This section records a search for the biaxial strain in the (001) plane that brings the density of Al2O3 (C2/m) to 3.443 g/cm³, with a tolerance of 0.009 g/cm³. All runs use PBE in CP2K 2026.2. Calculations are available only at the following settings: -1.6, -0.8, 0, +0.8 and +1.6 %.

At 0 %, the first run yields 3.523 g/cm³. As the result to date is too high, and because stretching a crystal usually lowers its density, the search moves to +0.8 %. This gives 3.480 g/cm³.

A straight line through the last two runs reaches the target at about +1.49 %. The nearest available setting is +1.6 %, which gives 3.437 g/cm³. This is within the tolerance, and the search ends after three runs.